# Finding the strain along [100] under uniaxial stress at which Al3GaIn2N6 (Cm) attains a chosen minimum direct gap

The aim here is to find at which strain along [100] under uniaxial stress the minimum direct gap of Al3GaIn2N6 (Cm) comes to 1.597 eV, within 0.010 eV. I answer this with PBEsol calculations in Quantum ESPRESSO 7.5. Calculations can be carried out only at the following settings: -2.4, -1.2, 0, +1.2 and +2.4 %.

I began at 0 % and obtained 1.500 eV. With the result below the target and no direction yet known, I tried +2.4 % next, which gave 1.361 eV.

A linear estimate from the last two runs places the target near -1.7 %. I therefore ran at -1.2 %, the closest setting available, and obtained 1.564 eV. The result approached the target but did not reach it. Going on to -2.4 % gave 1.591 eV. With this value inside the tolerance, I stopped the search after four runs in total.